For FeNi2Ir (Pmm2), the task is to tune the pressure until the mean nearest-neighbour distance is 2.520 Å, within 0.002 Å. Each setting is calculated with PBE in Quantum ESPRESSO 7.5. The available settings are 0, 3, 6 and 12 GPa, and any answer must come from this list.

Our first calculation was done at 0 GPa. It gives 2.534 Å. Our current value was too high. Physics helps here: pressure usually brings the atoms closer together. That fixes the side of the next setting, 3 GPa, and the run there gave 2.521 Å. That result falls inside the tolerance, and the search ends after two runs.